Among 16 films with (10-10) faces, the search looks for one whose surface energy comes to 1.49 J/m², give or take 0.10 J/m², calculating candidates one by one with PET-MAD-S 1.6 in UPET 0.3.1.

Previous calculations supply the starting point here, namely the mean nearest-neighbour distance of each candidate:

| candidate | crystal structure | film | mean nearest-neighbour distance (Å) |
|---|---|---|---|
| AlCu(10-10) | R-3m | 6.4 Å | 2.4788 |
| Mg(10-10) | hcp | 16.5 Å | 3.1423 |
| AlN(10-10) | wurtzite | 8.1 Å | 1.8170 |
| ZrTaB2(10-10) | R-3m | 3.9 Å | 2.1454 |
| IrTe2(10-10) | CdI2 type | 13.6 Å | 2.6240 |
| Hg2SeS(10-10) | P6_3mc | 7.5 Å | 2.5167 |
| Zn6As3BrCl2(10-10) | P31m | 12.3 Å | 2.3722 |
| CuPtSn2(10-10) | P-3m1 | 10.6 Å | 2.6329 |
| Sc2VN3(10-10) | P-3m1 | 13.3 Å | 2.0688 |
| K2HgAs(10-10) | P6_3/mmc | 9.0 Å | 3.1105 |
| IrRu(10-10) | P-3m1 | 9.4 Å | 2.6112 |
| Co2NiSi6(10-10) | P-3m1 | 9.8 Å | 2.2726 |
| WSiC2(10-10) | P6_3mc | 8.1 Å | 1.8760 |
| MoP(10-10) | NiAs type | 11.0 Å | 2.4000 |
| NbMoAs2(10-10) | P-3m1 | 14.4 Å | 2.5317 |
| Ba3BiN(10-10) | P6_3/mmc | 20.2 Å | 2.8878 |

The choice is guided by a trend seen in earlier results for films with (10-10) faces: those with a larger mean nearest-neighbour distance mostly have a lower surface energy.

First in line is AlN(10-10), with a calculated surface energy of 2.35 J/m². The value lies above the target. A larger mean nearest-neighbour distance is needed, and Sc2VN3(10-10), with 2.0688 Å, gives 2.68 J/m². Against expectation, Sc2VN3(10-10) takes the value away from the target. The mean nearest-neighbour distance alone cannot decide the matter, and the search goes on. Being too high, the result points towards a larger mean nearest-neighbour distance, so NbMoAs2(10-10) is tried next. Its mean nearest-neighbour distance is 2.5317 Å, and it yields 1.44 J/m². This result is close enough to the target of 1.49 J/m², which makes this crystal the one sought.